Which of the 11 crystals that contain aluminium reaches a minimum optical phonon frequency of 130.7 cm⁻¹, within 8.0 cm⁻¹? We answer this by calculating candidates one at a time with PBEsol in VASP 6.6.1.

Previous calculations supply the bulk modulus of each candidate. They are summarised in the following table.

```
candidate              bulk modulus (GPa)
ScAlB2N4 (P-42m)                      236
MgAl2AgAu2 (P-3m1)                    108
AlGaCu2O4 (P2/m)                      174
ZrNb3Al2C2 (P3m1)                     171
Al5GaN6 (R3)                          200
AlBAsN (Pmc2_1)                       150
Al2InSbP2 (I-4m2)                      67
Al3BSb2As2 (Amm2)                      67
NaAlGe (half-Heusler)                  48
TiAlCoRh (P4mm)                       202
AlIn2Sb2As (I-4m2)                     50
```

For crystals that contain aluminium, previous results suggest that the bulk modulus and the minimum optical phonon frequency tend to rise together: a higher bulk modulus mostly means a higher minimum optical phonon frequency. The search makes use of this.

For the first candidate, ZrNb3Al2C2, the result is 80.3 cm⁻¹. That is too low, so the next candidate should have a higher bulk modulus. We chose Al5GaN6, whose bulk modulus is 200 GPa, and it gives 198.6 cm⁻¹. The last two results define a straight line that reaches the target at a bulk modulus of about 183 GPa. Among those left, AlGaCu2O4 is closest (174 GPa), and its result is 83.0 cm⁻¹. The search has ended without a match. Taken together, the results so far and the rule that guided the search place the wanted crystal at bulk modulus between 174 GPa and 200 GPa, but none of the untried candidates falls in that range. The nearest result came from AlGaCu2O4, at 83.0 cm⁻¹.